At which pressure does the lattice parameter a of LiF (rock salt) reach 3.9798 Å, within 0.0100 Å? PBEsol calculations in VASP answer this. No setting other than 0, 3, 6 and 12 GPa can be run.

The first run, at 0 GPa, gives 4.0030 Å.

The current result is too high. Because pressure usually shortens the lattice parameters, the step goes to 3 GPa. It gives 3.9536 Å. Between the neighbouring settings 0 GPa and 3 GPa the result passes 3.9798 Å, yet both miss the tolerance. The nearer is 0 GPa at 4.0030 Å, and interpolating between them gives roughly 1.4 GPa.